The task is to find the strain along [010] under uniaxial stress that gives Si2PbC3 (Imm2) a volume per atom of 12.552 Å³, to within 0.010 Å³. The volume per atom is calculated with PET-MAD-S 1.6+D3(BJ) in UPET. Calculations can be run only at the settings 0, +0.8, +1.6 and +2.4 %.

Starting at 0 %, we obtain 12.474 Å³.

The current value is too low. Since stretching a crystal usually gives it more volume, the setting should move accordingly. The next run uses +0.8 %. Its value is 12.532 Å³.

The value moved toward the target without reaching it. We therefore go on to +2.4 %, which yields 12.646 Å³.

The target lies between the results at +0.8 % and +2.4 %. The next run is therefore at +1.6 %, between the two, and gives 12.589 Å³.

The search therefore finds no suitable setting. The target of 12.552 Å³ lies between the results of the adjacent settings +0.8 % and +1.6 %. Both lie outside the tolerance. The closer one is +0.8 %, which yields 12.532 Å³. Interpolating linearly between the two gives about +1.08 %.

For reference, the next table records every run in this section. The rows follow the order in which the runs were made.

```
strain (%)  volume per atom (Å³)
0                         12.474
0.8                       12.532
2.4                       12.646
1.6                       12.589
```